## Target lattice parameter a of ZnSnO3 (R-3): search over share of Sn replaced by Ta

At which share of Sn replaced by Ta does the lattice parameter a of ZnSnO3 (R-3) reach 5.374 Å, within 0.001 Å? This is determined by calculations with WC in SIESTA. No settings other than 0, 7.14, 12.5 and 25 % were considered in the calculations.

The first run, at 7.14 %, gives 5.360 Å.

The value is too low. Since one run does not show which way to go, a second run is made at 0 %. It gives 5.356 Å.

The target is estimated at about 32.1 % by a straight line through the two latest runs. The nearest setting that can be used is 25 %, and it gives 5.373 Å.

The deviation from the target is within the tolerance. The search was therefore closed.